**Band gap of GaP (wurtzite) versus share of Ga replaced by Al: search for a target value**

The aim is to find the share of Ga replaced by Al at which the band gap of GaP (wurtzite) reaches 1.382 eV, within 0.030 eV. Calculations with PBE in the unnamed code are used. Calculations are available only at 0, 16.7, 66.7, 83.3 and 100 %.

Starting at 100 %, the result is 1.963 eV. With the value of the first run too high at the extreme setting, the search can proceed in one direction only. It continues with 83.3 %, giving 1.706 eV. A linear estimate from the last two runs gives about 62 %. The closest setting available is 66.7 %, which yields 1.690 eV. Continuing in the same direction, a run at 16.7 % gives 1.403 eV. The result is within tolerance, which ends the search after four runs.

The runs, listed in the order in which they were made:

| share replaced (%) | band gap (eV) |
|---|---|
| 100 | 1.963 |
| 83.3 | 1.706 |
| 66.7 | 1.690 |
| 16.7 | 1.403 |